Among 11 copper-doped crystals, one with a substitution energy of 1.453 eV, within 0.080 eV, is wanted. The calculations are done with PBEsol in VASP, candidate by candidate.

The distance to the site's neighbours of each candidate is known from earlier calculations and is listed below.

| candidate | crystal structure | defect | mean distance to neighbours (Å) |
|---|---|---|---|
| Fe2As | P4/nmm | Cu-doped, cell of 24 atoms | 2.515 |
| ZnSnO3 | R-3 | Cu-doped, cell of 40 atoms | 2.133 |
| TaNbAl6 | Cmmm | Cu-doped, cell of 32 atoms | 2.766 |
| Ni2B | I4/mcm | Cu-doped, cell of 24 atoms | 2.458 |
| Li4NiHg2Sn | R3m | Cu-doped, cell of 32 atoms | 2.699 |
| ZnSnP2 | I-42d | Cu-doped, cell of 32 atoms | 2.266 |
| Mg3Zn3Se5O | R3 | Cu-doped, cell of 24 atoms | 2.054 |
| MgZn5Se3S3 | P3m1 | Cu-doped, cell of 36 atoms | 2.349 |
| SnPbSeS | R3m | Cu-doped, cell of 28 atoms | 2.735 |
| Mg3CdS4 | R3m | Cu-doped, −1.5% biaxial strain in the (111) plane, cell of 32 atoms | 2.298 |
| MgHgTeSe | R3m | Cu-doped, cell of 28 atoms | 2.460 |

The choice of candidate is guided by earlier results for copper-doped crystals, in which a larger distance to the site's neighbours mostly came with a lower substitution energy.

For Cu-doped ZnSnO3, the first candidate, the calculated substitution energy is 2.455 eV.

That is too high. Moving to a larger distance to the site's neighbours, we take Cu-doped MgZn5Se3S3, whose distance to the site's neighbours is 2.349 Å. Its result is 1.535 eV.

The value lies above the target. We therefore choose a crystal with a larger distance to the site's neighbours, namely Cu-doped Ni2B (2.458 Å), which gives 0.583 eV.

The search ends without finding the crystal. As the rule guiding the search and the results so far suggest, its distance to the site's neighbours should be between 2.349 Å and 2.458 Å. No candidate that has not yet been tried lies in this interval. Of the crystals computed, Cu-doped MgZn5Se3S3 gave the closest value, 1.535 eV.